**Searching crystals that contain aluminium for a wanted minimum direct gap**

Among 9 crystals that contain aluminium, the task is to find one with a minimum direct gap of 1.244 eV, within 0.090 eV. Candidates were run with PBE in FLEUR MaX-R8.1, one by one. Structures were relaxed with PBEsol first, and the properties were then calculated on those fixed structures with a different method.

Below are the candidates with their mean atomic mass, a property known in advance.

```
candidate,mean atomic mass (u)
LuAlN2 (P4/mmm),57
Cs2AlInH6 (Fm-3m),41
ScAlN2 (P-4m2),25
AlCuCl4 (P-42c),39
AlIn3N4 (C2/m),53
Al2HgTe4 (I-4),109
AlIn2N3 (Imm2),50
BaAl2Te4 (I422),100
LaScAl2O6 (R32),33
```

For crystals that contain aluminium, previous calculations suggest a simple rule: where the mean atomic mass is higher, the minimum direct gap is mostly smaller. The next candidate is picked accordingly.

Starting with BaAl2Te4, the calculated minimum direct gap is 1.688 eV.

Since the value is too high, the next candidate should have a higher mean atomic mass. That is Al2HgTe4, at 109 u, and it yields 1.251 eV.

So this is the crystal we were after, and no further candidates need checking.